## Selecting a crystal from crystals of three elements by its mean nearest-neighbour distance

This search looks among 14 crystals of three elements for one whose mean nearest-neighbour distance is 1.9709 Å within 0.0300 Å, calculating candidates one by one with PBEsol in VASP. The candidates and their known mean atomic mass are listed below.

```
candidate,structure,mean atomic mass (u)
ZnPd5Se,P4/mmm,97
Cr6CdGe,Pm-3,62
Si4Ge5Pb,I-4m2,68
Ta2AlC,R-3m,100
YbGeP2,P3m1,77
TaNb2N3,C2/m,68
Mg3Zn4O7,R3m,32
Cr2WN3,P-6m2,55
SrNbO3,cubic perovskite,46
Hf2VC3,Immm,74
TiPdSn,half-Heusler,91
YScAs2,P4/mmm,71
TaPdGe,P4/nmm,120
LaTiAl4,P6/mmm,49
```

Earlier results for crystals of three elements show that those with a higher mean atomic mass mostly have a larger mean nearest-neighbour distance, and this guided the choice of candidates. For the first candidate, TiPdSn, the calculation gives 2.6545 Å. To bring the result down, we choose a crystal with a lower mean atomic mass, Mg3Zn4O7 at 32 u, which gives 1.9716 Å. The search thus ends with this crystal as the one that was sought.